## Density of states near the Fermi level as a selection criterion for crystals of space group C2/m that contain platinum

Among 11 crystals of space group C2/m that contain platinum, the one with a density of states near the Fermi level of 0.9 states/eV per atom, within 0.1 states/eV per atom, is sought. The density of states near the Fermi level is calculated with PBE in the unnamed code for one candidate at a time.

Below, each candidate is listed with its volume per atom from earlier calculations.

```
candidate  volume per atom (Å³)
Al2Cu2Pt                   13.7
VCrPt4                     14.6
Hf4CdPt                    20.7
CoNi2Pt                    12.3
In2PdPt                    18.8
Fe2NiPt                    12.8
NiPt                       13.4
Mg2PdPt                    16.6
Ni3Pt2                     13.0
Hg2PdPt                    18.6
Cd2PdPt                    17.8
```

In earlier results for crystals of space group C2/m that contain platinum, the density of states near the Fermi level is mostly lower when the volume per atom is larger. The selection of candidates is based on this.

A first calculation is made for Hg2PdPt, yielding 0.4 states/eV per atom. The last result falls short of the target. A candidate with a smaller volume per atom is therefore calculated: Mg2PdPt (16.6 Å³), which yields 0.4 states/eV per atom. A smaller volume per atom is sought in the next candidate because the last result lies below the target. This leads to NiPt, with 13.4 Å³, which gives 1.5 states/eV per atom. A linear estimate from the last two results places the target near a volume per atom of 15.1 Å³. The closest remaining candidate is VCrPt4, at 14.6 Å³, which yields 0.9 states/eV per atom. This is within the tolerance around the target of 0.9 states/eV per atom, so this crystal is the one sought. The search is ended after four runs.